## Tuning the Poisson's ratio of BN (wurtzite) by pressure

The question here concerns BN (wurtzite): for what pressure is its Poisson's ratio equal to 0.133, within 0.001? I address it with PBEsol, as implemented in VASP. The available data are limited to the settings 0, 4, 8 and 16 GPa.

A first calculation at 0 GPa yields 0.123. I began at one end of the range of settings, and the result there was too low. All remaining candidates lie on the opposite side, so the second run uses 4 GPa. It gives 0.129.

From the last two runs, a linear estimate puts the target at roughly 6.7 GPa. At 8 GPa, the nearest available setting, the result is 0.134. The result falls within the tolerance, and three runs were enough to reach it.